Which strain along [11-20] under uniaxial stress gives MnFe2Co (R-3m) the desired transverse strain

We seek the strain along [11-20] under uniaxial stress that brings the transverse strain of MnFe2Co (R-3m) to −0.42 %. The tolerance is 0.07 %. Calculations use MACE-MPA-0 in MACE. Calculations are available only at -2, -1, +1 and +2 %.

Run one uses −1 % and gives 0.40 %. The current result is too high. It is known that a crystal that is stretched in one direction usually shrinks across it. The search therefore moves to +1 %, which gives −0.40 %. It matches the target of −0.42 % within the tolerance. No further runs are needed.